Pressure as a control parameter for the band gap of H15C7N2ClO4 (P1)

The target is a band gap of 4.418 eV for H15C7N2ClO4 (P1), within 0.006 eV. The corresponding pressure is located by a sequence of rVV10 calculations in the unnamed plane-wave code. Within the present scheme, calculations are possible exclusively at 0, 1, 2, 3 and 4 GPa.

The search begins at 0 GPa, where the value is 4.355 eV.

The search began at an extreme of the available settings. The value obtained there was too low, which leaves only settings on one side. Of these, 2 GPa is taken next and gives 4.419 eV.

The target, 4.418 eV, is thus reached within the tolerance after two runs.